# Formation energy screening across crystals that contain strontium

Question: which of 8 crystals that contain strontium has a formation energy of −2.2424 eV/atom, within 0.1000 eV/atom? The formation energy is calculated with PBEsol in Quantum ESPRESSO, one candidate at a time.

The mean nearest-neighbour distance of each candidate, known from earlier calculations, is listed below.

\begin{tabular}{lrr}
\hline
candidate & structure & mean nearest-neighbour distance (Å) \\
\hline
SrSnO3 & cubic perovskite & 2.199 \\
Sr2TiPbO6 & P4/mmm & 2.138 \\
SrNbO3 & Imma & 2.134 \\
SrGaCO2 & P4/mmm & 2.142 \\
Sr4Al6O13 & I-43m & 1.906 \\
BaSr2Ru3O9 & P4/mmm & 2.118 \\
Sr2Hg & I4/mmm & 3.371 \\
Sr2HfTiO6 & Fm-3m & 2.133 \\
\hline
\end{tabular}

In earlier results for crystals that contain strontium, mean nearest-neighbour distance and formation energy mostly rise together, with a larger mean nearest-neighbour distance corresponding to a higher formation energy. Candidates are chosen accordingly.

The first candidate is Sr2HfTiO6. Its formation energy comes out as −3.3462 eV/atom. Too low. Moving to a larger mean nearest-neighbour distance, SrSnO3 (2.199 Å) is calculated next and gives −2.2843 eV/atom. This meets the target within the tolerance, and the search among the crystals ends here.